**Identifying a crystal with a target net spin moment per atom among crystals that contain cobalt**

We sought, among 12 crystals that contain cobalt, a crystal with a net spin moment per atom of 0.60 μB to within 0.08 μB. Candidates were calculated one after another with vdW-DF2 using SIESTA 5.4.2. The structures entering these calculations had been optimized with PBE.

The density of states near the Fermi level of each candidate, known from earlier calculations, is listed in the following table.

```
candidate           DOS within 0.2 eV of the Fermi level (states/eV per atom)
Al3CoPtRu (P4mm)                                                        0.308
La2CoO4 (I4/mmm)                                                        0.371
Fe3Co2Pt (P-3m1)                                                        1.089
CoRu (R-3m)                                                             1.385
CoPdRu2Si2 (P-6m2)                                                      1.039
TiCo (CsCl type)                                                        0.927
CoPd (R-3m)                                                             1.132
LaCo5 (P6/mmm)                                                          1.637
Co6WMo (P-6m2)                                                          0.711
CoRh (R-3m)                                                             1.482
MnFe3Co2 (P-3m1)                                                        0.868
CoPd (P-3m1)                                                            0.855
```

The choice of candidates was guided by earlier results for crystals that contain cobalt, in which a higher density of states near the Fermi level mostly goes with a larger net spin moment per atom.

The calculation for Al3CoPtRu, taken first, gives 0.05 μB.

Since the result is too low, Co6WMo, whose density of states near the Fermi level is higher at 0.711 states/eV per atom, was calculated next, giving 0.23 μB.

A straight line through the two most recent results meets the target at a density of states near the Fermi level near 1.539 states/eV per atom. The nearest remaining candidate, CoRh with 1.482 states/eV per atom, gives 1.13 μB.

Linear estimation from the two most recent results points to a density of states near the Fermi level of about 1.028 states/eV per atom. Among the remaining crystals, CoPdRu2Si2, with 1.039 states/eV per atom, is closest and gave 0.00 μB.

Fitting a straight line to the last two points, the target corresponds to a density of states near the Fermi level near 1.274 states/eV per atom. CoRu, at 1.385 states/eV per atom, is the nearest candidate left and yields 0.56 μB.

This crystal thus satisfies the target of 0.60 μB within the tolerance and is the one sought.